Target formation energy for GaPO4 (P3_121): search over share of P replaced by As

Calculations with PBEsol in CP2K are used to determine the share of P replaced by As at which the formation energy of GaPO4 (P3_121) equals -2.095 eV/atom, within 0.040 eV/atom. Calculations are available only at the following settings: 0, 33.3, 66.7 and 100 %.

Run 1 is made at 33.3 % and gives -1.875 eV/atom. The value is too high. One run does not indicate the direction, so a second run follows at 0 %, giving -2.113 eV/atom.

This meets the target within the tolerance. In total, two runs were needed. An interpolation between runs places exactly -2.095 eV/atom at about 2.5 %.